We look for a crystal with a minimum direct gap of 1.857 eV, give or take 0.080 eV, among 10 crystals that contain selenium. The calculations use LAK in VASP and are done for one candidate at a time. Before these calculations, the structures were relaxed with a different method, PBEsol. The mean atomic mass is already known for every candidate, as listed below.

| candidate | mean atomic mass (u) |
|---|---|
| Pb4Se3S (Pm-3m) | 137.22 |
| Zn2SeS (P3m1) | 60.45 |
| BaLi4Se2I2 (P4/mmm) | 64.09 |
| MgPb4TeSe4 (R3m) | 129.66 |
| K2PdSe2 (Immm) | 68.51 |
| Ge4Sn2Te3Se3 (Cm) | 95.64 |
| Zr2Pb3Se7 (I4/mmm) | 113.07 |
| ZnBeSe2 (P3m1) | 58.08 |
| Cd2SeS (P3m1) | 83.96 |
| Cd5SeS4 (R3m) | 76.93 |

Since earlier results for crystals that contain selenium show the minimum direct gap mostly falling as the mean atomic mass rises, we choose candidates with this in mind.

For the first candidate, Pb4Se3S, we obtain a minimum direct gap of 0.702 eV. Since the value is too low, we look for a lower mean atomic mass. Zr2Pb3Se7, at 113.07 u, gives 0.824 eV. This is too low, so we turn to a crystal with a lower mean atomic mass: Cd5SeS4, with 76.93 u. It gives 1.549 eV. From a straight line through the last two results we estimate a mean atomic mass of 61.58 u. The nearest candidate left is Zn2SeS, with 60.45 u, giving 2.606 eV. The linear estimate from the last two results is a mean atomic mass of about 72.13 u. We take K2PdSe2, whose mean atomic mass of 68.51 u is nearest, and obtain 1.828 eV. This crystal meets the requirement, and we stop here after five runs.